# Target in-plane stress for Zr2Hf2Si3Ge (Pm): search over the biaxial strain in the (001) plane

This page records a search for the biaxial strain in the (001) plane that gives Zr2Hf2Si3Ge (Pm) an in-plane stress of -6.195 GPa, within 0.600 GPa. All runs were made with PET-MAD-S 1.6 in UPET 0.3.1. Runs can be performed at the following settings only: -2.4, -1.2, +1.2 and +2.4 %.

First, -1.2 % is tried. This gives -2.836 GPa.
Because more stretching needs more tensile stress, a value that is too high indicates on which side the next setting should lie. The setting -2.4 % was taken and yielded -6.080 GPa.
This result is accepted, as it falls within the tolerance of the target. The search required two runs.